## Finding the biaxial strain in the (100) plane that gives ScAlO3 (Cm) a desired mean nearest-neighbour distance

At which biaxial strain in the (100) plane does the mean nearest-neighbour distance of ScAlO3 (Cm) come to 1.8561 Å, within 0.0005 Å? We settle this by calculations with SevenNet-l3i5+D3(BJ) in SevenNet. Calculations are available only at the following settings: -2, -1, 0, +1 and +2 %.

At 0 %, the first run gives 1.8592 Å. With the result too high, we can rely on a simple physical fact: stretching a crystal usually moves its atoms apart. The setting that this suggests next is −2 %, and it gives 1.8559 Å. This is close enough to 1.8561 Å to end the search, which took two runs in total. Exactly 1.8561 Å would correspond, by interpolation between the runs, to about −1.88 %.